The task is to determine at which strain along [001] under uniaxial stress the band gap of SiGeN2O (Cm) comes to 3.777 eV within 0.010 eV. Each run is an RPBE calculation in GPAW 26.7.0. The calculations were done on structures relaxed beforehand with a separate method, PBEsol. The setting cannot be varied freely here, because results can be obtained at -2.4, -1.2, 0, +1.2 and +2.4 % and at no other values.

The first run, at 0 %, gives 3.723 eV. Because the value is too low and one point fixes no direction, we take a second point at +1.2 %, where we find 3.642 eV.

From a linear estimate through the last two runs, the target should lie near −0.8 %. The closest setting on offer is −1.2 %, which gives 3.777 eV. That settles it: −1.2 % gives 3.777 eV, which meets the target of 3.777 eV after three runs.